Searching among crystals that contain bismuth for a chosen Fermi velocity

Which of 12 crystals that contain bismuth has a Fermi velocity of 1.92 ×10⁵ m/s, within 0.20 ×10⁵ m/s? To answer this, the Fermi velocity of one candidate after another is calculated with PBE in GPAW 26.7.0.

Previous calculations supply the mean nearest-neighbour distance of all candidates, as shown in the table below.

| candidate | mean nearest-neighbour distance (Å) |
|---|---|
| RbTl2Bi (Heusler) | 3.5905 |
| CoCuSnBi (P3m1) | 2.5905 |
| PdPtBiSb (P3m1) | 2.7944 |
| Mg2Bi (P6/mmm) | 3.1144 |
| Hg2BiCl (R3m) | 2.8872 |
| AuHg2Bi (F-43m) | 3.1761 |
| LiMgBi (half-Heusler) | 2.8419 |
| CuBiS2 (P4/mmm) | 2.7061 |
| YBi (rock salt) | 3.1634 |
| GaInBiAs (P3m1) | 2.6881 |
| Fe2BiP (P-6m2) | 2.4181 |
| InNi2Bi (Immm) | 2.7720 |

Earlier results for crystals that contain bismuth show that those with a larger mean nearest-neighbour distance mostly have a higher Fermi velocity. This trend guides the choice of the next candidate. Starting with CoCuSnBi, we obtain 4.62 ×10⁵ m/s. The value is above the target. The next candidate therefore has a smaller mean nearest-neighbour distance: Fe2BiP, at 2.4181 Å, gives 2.01 ×10⁵ m/s. Its result matches the target of 1.92 ×10⁵ m/s within the tolerance, so the search stops after two runs with this crystal.